This search seeks the share of Cd replaced by Zn at which the volume per atom of CdS (zinc blende) equals 20.1 Å³ within 0.3 Å³, computed with PET-OMat-S in UPET. The accessible settings are restricted to 0, 25, 50, 75 and 100 %.

Starting at 0 % gives 26.1 Å³. An end setting was tried first, and its result exceeded the target. Settings on one side are left, so 50 % is run next, yielding 23.0 Å³. The linear estimate is about 97 %. Its nearest available setting, 100 %, returns 20.2 Å³. This meets the target of 20.1 Å³ within tolerance, ending the search after three runs.